## Which of the crystals of the CsCl type has the wanted entropy at 298 K

Which of 9 crystals of the CsCl type has an entropy at 298 K of 22.9 J/(K·mol of atoms), within 1.0 J/(K·mol of atoms)? The entropy at 298 K is calculated with PBEsol in VASP, one candidate at a time.

Previous calculations provide the mean nearest-neighbour distance of each candidate. They are listed in the table below.

```
candidate  mean nearest-neighbour distance (Å)
RuSi                                      2.52
LaCd                                      3.34
VW                                        2.64
AlIr                                      2.59
YIr                                       2.93
YAg                                       3.10
TaW                                       2.78
NbW                                       2.78
KBa                                       4.39
```

For crystals of the CsCl type, previous results suggest a simple guide: where the mean nearest-neighbour distance is larger, the entropy at 298 K is mostly higher as well. The candidates are picked with this in mind.

For YAg, the first candidate, the calculated entropy at 298 K is 47.1 J/(K·mol of atoms). The value is too high. A smaller mean nearest-neighbour distance should help, so RuSi (2.52 Å) is next. Its result is 23.3 J/(K·mol of atoms). This crystal is the one that was looked for, so the search ends here.